Biaxial strain in the (0001) plane as a control on the band gap of Cs2O (R-3m)

We ask at which biaxial strain in the (0001) plane the band gap of Cs2O (R-3m) reaches 2.47 eV, within 0.01 eV, and answer with HSE06@PBE calculations in GPAW. Before these calculations, we relax the crystal structures with PBEsol. We treat the settings as a discrete list: -3.6, -2.4, -1.2 and 0 %. A run at any value outside this list is not possible.

The first run, at 0 %, gives 2.32 eV. Our first choice is the setting at one end of the range, and the result is too low. Only one side is left to search. We continue with −2.4 %, which gives 2.40 eV. A linear estimate from the last two runs points to about −4.5 %. We run at −3.6 %, the closest setting we have, and get 2.48 eV. This is within the tolerance, so the search stops here.